The target was a work function of 5.078 eV for GaAlAs2 (P4/mmm), with a tolerance of 0.020 eV, and the setting to find was the thickness of a film with (110) faces. All runs used PBE in VASP. Only the settings 5.4, 8, 10.7 and 13.4 Å were available for runs, so I could not check anything in between.

At 10.7 Å, the first result was 4.695 eV. Too low, and one point was not enough to know the direction. A second run at 5.4 Å gave 5.082 eV. That matched the target of 5.078 eV within the tolerance, so I stopped.